**Finding the strain along [001] under uniaxial stress that gives Hf2Si2PI (P4mm) its desired transverse strain**

The aim here is to find the strain along [001] under uniaxial stress at which Hf2Si2PI (P4mm) attains a transverse strain of -0.32 %, to within 0.03 %. The answer comes from calculations with PBEsol, run in VASP. Within this study, a crystal can be computed at -2, -1, +1 and +2 % only.

An initial run is made at -2 %, and it gives 0.38 %.

It is well established that a crystal that is stretched in one direction usually shrinks across it. As the current result was too high, the setting -1 % was the sensible next choice, and it returned 0.18 %.

The last step went the right way but not far enough, so the next run is at +1 %, further on. It gives -0.16 %.

A straight line through the previous two results meets the target at approximately +1.9 %. Running at the nearest available setting, +2 %, gives -0.32 %.

With this result inside the tolerance, the search is complete after four runs.